Goal: a mean nearest-neighbour distance of 1.952 Å for TiB2 (P6/mmm), within 0.001 Å, set by shear strain between [0001] and [1-100]. All runs are PBE calculations in VASP. Only the following settings are available for runs: 0, +1.12, +2.25 and +3.38 %.

At 0 %, the result is 1.961 Å. The first run already used a setting at the end of the range, and its value came out too high. That leaves only the settings on one side of it, so the next run uses +1.12 %. It gives 1.956 Å. From a straight line through the last two points, the target lies near +2.0 %. At +2.25 %, the nearest setting, the result is 1.952 Å. The result lies within the tolerance, and no further runs are needed.